### A search over the biaxial strain in the (0001) plane for the mean nearest-neighbour distance of AlGa5N6 (P31m)

The target is a mean nearest-neighbour distance of 1.9396 Å for AlGa5N6 (P31m), with a tolerance of 0.0010 Å, and the setting to be varied is the biaxial strain in the (0001) plane. The calculations are done with PET-OMat-S+D3(BJ) in UPET 0.3.1. For this question, the available settings are -0.75, 0, +0.75 and +1.5 %. Runs at any setting in between cannot be made.

At 0 %, the first run gives a value of 1.9258 Å.

So far the value is too low. Since stretching a crystal usually moves its atoms apart, the next setting should lie on the side that corrects this, and +0.75 % was chosen. It gave 1.9332 Å.

A straight line through the last two results reaches the target at about +1.40 %. The nearest available setting is +1.5 %, which gives 1.9403 Å.

This is within the tolerance, and the search ends here after three runs.